Matching a target elastic constant C12 within crystals of space group P-4m2

Which of 10 crystals of space group P-4m2 reaches an elastic constant C12 of 61.6 GPa within 2.0 GPa? We answer this by calculating each candidate in turn with PBEsol in VASP 6.6.1.

The following table collects the mean nearest-neighbour distance of the candidates, taken from earlier calculations.

| candidate | mean nearest-neighbour distance (Å) |
|---|---|
| ZnCd2HgTe4 | 2.7504 |
| KMgScN2 | 2.2952 |
| MgCd3S4 | 2.4958 |
| Co2NF | 1.8369 |
| Ge3Pb | 2.5554 |
| In3AuSb2Te2 | 2.7748 |
| ZnCd2HgSe4 | 2.5730 |
| NaIn3Sb2Te2 | 2.8447 |
| ZnCd2HgS4 | 2.4585 |
| GaAlSb2 | 2.6562 |

Earlier work on crystals of space group P-4m2 shows the elastic constant C12 mostly falling as the mean nearest-neighbour distance rises, so candidates with a larger mean nearest-neighbour distance are expected to have a lower elastic constant C12.

1. The search starts with NaIn3Sb2Te2 and yields 13.9 GPa.
2. Too low. The next candidate, Co2NF, has a smaller mean nearest-neighbour distance (1.8369 Å) and yields 61.4 GPa.

It is the crystal the search is after, so no further candidate is checked.